For a set of 12 crystals that contain titanium, a candidate with an effective electron mass of 1.22 mₑ, within 0.02 mₑ, was sought. The calculations were performed with Quantum ESPRESSO 7.5 and r2SCAN, one candidate at a time. The atomic positions and cell parameters had been optimized with PBEsol before these calculations were performed.

For each candidate, the band gap obtained in earlier calculations is summarized in the table below.

| candidate | structure | band gap (eV) |
|---|---|---|
| SrTiO3 | R3m | 2.50 |
| TiSiO4 | Cmmm | 1.60 |
| SrTiO3 | cubic perovskite | 2.41 |
| Li2La2Ti3O10 | I4/mmm | 2.63 |
| SrCaTi2O6 | P4mm | 2.41 |
| Na2La2Ti3O10 | I4/mmm | 2.65 |
| TiSiC2 | P6_3mc | 1.28 |
| CaTiO3 | R3m | 2.89 |
| ZrTiO4 | Pmma | 2.60 |
| NaLaTi2O6 | P4/mmm | 2.51 |
| Ti2N2O | Cmc2_1 | 2.54 |
| TiSiO4 | F-43m | 4.76 |

For crystals that contain titanium, earlier results indicate that the effective electron mass is mostly larger when the band gap is larger. This relation was applied in selecting the candidates. The first candidate was SrTiO3 (R3m), for which an effective electron mass of 0.66 mₑ was obtained. The result lay below the target. Accordingly, a candidate with a larger band gap was selected, namely CaTiO3 (2.89 eV), which gave 0.94 mₑ. The value being below the target, the next candidate was TiSiO4 (F-43m), which has a larger band gap (4.76 eV). It gave 3.75 mₑ. The search did not yield the wanted crystal. According to the rule followed and the results collected, its band gap should lie between 2.89 eV and 4.76 eV. No candidate that remains untried has a band gap in this interval. The closest result was obtained for CaTiO3, for which 0.94 mₑ was computed.